**Which of the crystals of two elements has the wanted density**

The aim is to find, among 13 crystals of two elements, one with a density of 4.540 g/cm³, within 0.300 g/cm³. Candidates are calculated one by one with r2SCAN+rVV10 in VASP.

For every candidate the mean atomic mass is known in advance:

```
candidate,structure,mean atomic mass (u)
TiSe2,Pa-3,68.60
ZnTe,R-3m,96.49
AgW,CsCl type,145.86
RuSe2,CdI2 type,86.34
ZrS2,CdI2 type,51.78
MoS3,Pnma,48.03
Ti3Al,P6_3/mmc,42.65
Sb2Te3,P-3m1,125.26
B2S3,P3_121,23.56
Ti3Ru,Cmcm,61.17
GeTe,R-3m,100.11
ZrHf,Cmmm,134.86
NbS2,R-3m,52.34
```

For crystals of two elements, earlier results link a higher mean atomic mass to a higher density in most cases, which helps pick the next candidate.

The first candidate is ZrHf, with a density of 10.034 g/cm³.

Since the value is too high, TiSe2 is tried next for its lower mean atomic mass of 68.60 u. It gives 5.486 g/cm³.

By a straight line through the two latest results, the target lies near a mean atomic mass of 54.82 u. NbS2, at 52.34 u, is nearest and gives 4.359 g/cm³.

The result lies within the tolerance, so this is the crystal being sought.